At which biaxial strain in the (001) plane does the volume per atom of NbSiAs (P4/nmm) come to 15.414 Å³, give or take 0.050 Å³? We answer this with PBEsol runs in VASP 6.6.1. The available settings are limited to -2, -1, 0, +1 and +2 %, and the answer must be sought among these.

Run 1 at +1 % gives 16.082 Å³. The value so far is too high. Since stretching a crystal usually gives it more volume, the next run uses 0 %, which gives 15.849 Å³. From a straight line through the two latest results, the target should be near −1.9 %. At −2 %, the closest option, the result is 15.383 Å³. Close enough to 15.414 Å³, so we're done.